For Ga2InP3 (I-4m2), the strain along [100] under uniaxial stress giving a mean nearest-neighbour distance of 2.4024 Å, within 0.0010 Å, is located through r2SCAN calculations in the unnamed plane-wave code. Calculations can be set up at -3.6, -2.4, -1.2 and 0 % and at no other settings.

At -2.4 %, the result is 2.3876 Å.
The value is too low. Since stretching a crystal usually moves its atoms apart, the next run uses 0 %, which gives 2.4023 Å.
The result lies within the tolerance, and no further runs are needed.